# Density of Co3Au3Ru2 (P4mm) as a function of strain along [100] under uniaxial stress, and where it meets the target

The task was to find, by calculation with MACE-MPA-0 in MACE, the strain along [100] under uniaxial stress at which Co3Au3Ru2 (P4mm) has a density of 13.807 g/cm³ within 0.005 g/cm³. Keep in mind that we can run it at -1, 0, +1 and +2 %, and at no other setting.

The first run was at +2 %, with a result of 13.763 g/cm³. The value so far is too low. Since stretching a crystal usually lowers its density, the next setting belongs on the side that corrects this, so I tried 0 %, which gives 13.839 g/cm³. Drawing a straight line through the last two results puts the target at roughly +0.8 %. The closest setting I could use was +1 %, and it gave 13.804 g/cm³. This result is close enough to 13.807 g/cm³, so no further runs are needed. The search took three runs in total.